Picking from crystals that contain copper by mean nearest-neighbour distance

Candidates are 13 crystals that contain copper. Want mean nearest-neighbour distance at 2.719 Å, within 0.020 Å. PBEsol in VASP, one at a time.

Mean atomic mass for all candidates, known beforehand:

| candidate | structure | mean atomic mass (u) |
|---|---|---|
| Co2CuMo | P4/mmm | 69 |
| Al7GaCu4 | R3m | 43 |
| Cu2AuPdSn4 | P2/m | 113 |
| VCu2Ge | P4/mmm | 63 |
| ScGaCu2Se4 | I-4 | 70 |
| Cu12As4S13 | I-43m | 51 |
| Co2Cu3 | R-3m | 62 |
| In4CuPd | P4/mmm | 105 |
| Sc2CuO4 | R3m | 31 |
| FeCu | R-3m | 60 |
| In2Ni2CuAg | Amm2 | 86 |
| InCuSn2O6 | R3 | 51 |
| GaCu6Ge | Pmm2 | 65 |

Earlier results on crystals that contain copper: mean atomic mass and mean nearest-neighbour distance mostly rise together. A higher mean atomic mass usually means a larger mean nearest-neighbour distance. This guides which candidate to try.

VCu2Ge first. Result: 2.537 Å. This is below the target, so a crystal with a higher mean atomic mass is next: In2Ni2CuAg, with 86 u. It gives 2.521 Å. In2Ni2CuAg does not follow the rule. Other factors besides mean atomic mass matter. Going on. Under target, so higher mean atomic mass next. Candidate In4CuPd, mean atomic mass 105 u. Result: 2.724 Å. This is the crystal we were looking for. The search ends.